## Mean nearest-neighbour distance of MgCu2O3 (Pmmn) as a function of thickness of a film with (010) faces

Target for MgCu2O3 (Pmmn): mean nearest-neighbour distance of 1.9642 Å, tolerance 0.0020 Å. The setting varied is thickness of a film with (010) faces. Calculations use PET-OMat-S in UPET. Runs are possible only at 4.8, 9.5, 14.3 and 19 Å.

At 4.8 Å the result is 2.0245 Å. Starting at an end of the range gave a value that was too high. That leaves settings on one side only. The next run uses 14.3 Å and gives 1.9570 Å. Between 4.8 Å and 14.3 Å the target is crossed, so 9.5 Å is tried: 1.9631 Å. The target is met within tolerance after three runs. No further runs.